### Screening of crystals that contain zirconium for a target band gap

To identify which of 13 crystals that contain zirconium reaches a band gap of 1.247 eV within 0.050 eV, the band gap is calculated candidate by candidate with r2SCAN as implemented in VASP. The calculations were carried out on structures that had already been relaxed with r2SCAN+D3(BJ).

Each candidate's mean atomic mass, already known, is given in the table below.

<table>
<tr><th>candidate</th><th>structure</th><th>mean atomic mass (u)</th></tr>
<tr><td>ZrS2</td><td>R-3m</td><td>51.8</td></tr>
<tr><td>ZrTiSeS3</td><td>P3m1</td><td>52.4</td></tr>
<tr><td>ZrHfSe3S</td><td>C2/m</td><td>89.8</td></tr>
<tr><td>ZrSn2SeS5</td><td>P3m1</td><td>63.1</td></tr>
<tr><td>Zr2HfS6</td><td>P-3m1</td><td>61.5</td></tr>
<tr><td>ZrSe2</td><td>R3m</td><td>83.1</td></tr>
<tr><td>ZrSnS4</td><td>P2/m</td><td>56.4</td></tr>
<tr><td>ZrSn3Se8</td><td>P-3m1</td><td>89.9</td></tr>
<tr><td>ZrHfSe2S2</td><td>P3m1</td><td>82.0</td></tr>
<tr><td>ZrHfTe2Se2</td><td>P2/m</td><td>113.8</td></tr>
<tr><td>ZrHf2Se2S4</td><td>C2/m</td><td>81.6</td></tr>
<tr><td>Zr2TeSe3</td><td>P-3m1</td><td>91.2</td></tr>
<tr><td>ZrSn3Se3S5</td><td>P1</td><td>70.4</td></tr>
</table>

Among crystals that contain zirconium, a higher mean atomic mass has been found in earlier results to go mostly with a smaller band gap, and the selection was guided accordingly.

A value of 0.610 eV is found for the first candidate, ZrHfSe3S.

The result lies below the target. Accordingly, Zr2HfS6, whose mean atomic mass of 61.5 u is lower, is calculated next and gives 1.179 eV.

A straight-line estimate through the latest two results gives a mean atomic mass of about 58.1 u. Of the candidates not yet calculated, ZrSnS4 lies nearest, at 56.4 u, and yields 0.262 eV.

Against the expected trend, ZrSnS4 gives a value further from the target. Evidently the mean atomic mass is not the sole factor, and further candidates are examined. To raise the result, a crystal with a lower mean atomic mass is selected: ZrS2 (51.8 u). Its calculation yields 1.245 eV.

The target of 1.247 eV is reached within the tolerance, and the search was completed after four runs with this crystal.